## Looking for the biaxial strain in the (001) plane that gives Zr2N2O (P2_1/m) the wanted volume per atom

At which biaxial strain in the (001) plane does the volume per atom of Zr2N2O (P2_1/m) come to 12.43 Å³, give or take 0.04 Å³? We answer this with PET-MAD-S 1.6 runs in UPET. The available settings are limited to -3, -1.5, 0, +1.5 and +3 %, and the answer must be sought among these.

Run 1 at -3 % gives 12.35 Å³. With the value too low and knowing that stretching a crystal usually gives it more volume, we step over to 0 %. That run gives 12.79 Å³. With the target between -3 % and 0 %, the next run is at -1.5 %. It gives 12.55 Å³. Between -3 % and -1.5 %, which sit next to each other among the available settings, the result passes through 12.43 Å³, but neither run lands within the tolerance. We keep -3 % as the closest, at 12.35 Å³. Drawing a straight line between the two gives about -2.4 % for the target.